Task: find the biaxial strain in the (0001) plane at which the minimum direct gap of ScInN2 (P3m1) reaches 1.446 eV, within 0.005 eV. Calculations use PBEsol in FLEUR MaX-R8.1. Runs are possible at -1, 0, +1 and +2 % only.

Start at +2 %. Result: 1.355 eV.

Too low on the first run, which used an end setting. The remaining settings all lie on one side. Next: 0 %. Result: 1.445 eV. This falls within the tolerance, and the search is done.